Share of Bi replaced by Sb as a control on the lattice parameter a of BiI3 (R-3)

We ask at which share of Bi replaced by Sb the lattice parameter a of BiI3 (R-3) reaches 7.4438 Å, within 0.0070 Å, and answer with PET-OMat-S+D3(BJ) calculations in UPET 0.3.1. We treat the settings as a discrete list: 0, 25, 50, 75 and 100 %. A run at any value outside this list is not possible.

We begin at 25 %, which gives 7.4786 Å. Too high. With only one run we lack a direction, so we calculate at 75 % and find 7.4123 Å. A straight line through the last two runs reaches the target at about 51 %. The nearest available setting is 50 %, which gives 7.4437 Å. That value lies close enough to the target, 7.4438 Å, and we stop after three runs.

The following table gathers each of these runs in the sequence we performed them.

```
share replaced (%)   a (Å)
25                  7.4786
75                  7.4123
50                  7.4437
```